A search over biaxial strain in the (010) plane for a chosen strain normal to the plane of Li4BrCl3 (C2/m)

To find the biaxial strain in the (010) plane at which Li4BrCl3 (C2/m) had a strain normal to the plane of -0.6 %, within 0.1 %, a series of PET-OMat-S+D3(BJ) calculations was run in UPET. The calculations were restricted to the settings -2.4, -1.2, +1.2 and +2.4 %, and no other values were accessible.

The first value obtained, at -2.4 %, was 1.3 %. Because a crystal that is stretched in a plane usually gets thinner across it, and the value obtained so far was too high, the appropriate next setting was +1.2 %. It gave -0.6 %. This met the target within the tolerance, which concluded the search.